Which share of In replaced by Zr gives InN (zinc blende) the wanted lattice parameter a

To find the share of In replaced by Zr that gives InN (zinc blende) a lattice parameter a of 5.0111 Å within 0.0008 Å, I ran mBEEF calculations in VASP. The available settings for runs are 0, 3.7, 6.25 and 12.5 %, and no others.

I started at 12.5 %, which gives 5.0234 Å.

With the first run at the limit of the range giving a value that was too high, every remaining setting lies on one side of it. Next in line was 6.25 %, which gave 5.0178 Å.

Since the last step helped but not enough, the next setting is 3.7 %, which gives 5.0112 Å.

This lies within the tolerance of the target, which ends the search.

Here are the runs, in the order in which they were made:

| share replaced (%) | a (Å) |
|---|---|
| 12.5 | 5.0234 |
| 6.25 | 5.0178 |
| 3.7 | 5.0112 |